## SnS2 (CdI2 type): determination of the biaxial strain in the plane normal to [001] required for a specified volume per atom

The aim is to establish, by r2SCAN+rVV10 calculations in the unnamed plane-wave code, the biaxial strain in the plane normal to [001] at which the volume per atom of SnS2 (CdI2 type) equals 21.83 Å³ to within 0.03 Å³. Calculations can only be run at the following settings: -4.1, -3.86, -3.59, -2, -1.95, 0, +1.08, +2.3 and +4.81 %.

The first run, at +2.3 %, gives 23.67 Å³. The result stands too high, and stretching a crystal usually gives it more volume. On that basis +1.08 % is chosen next and gives 23.37 Å³. A straight line through the last two runs reaches the target at about -5.183 %. The nearest available setting is -4.1 %, which gives 21.85 Å³. That is close enough to the target, and the search stops at this point.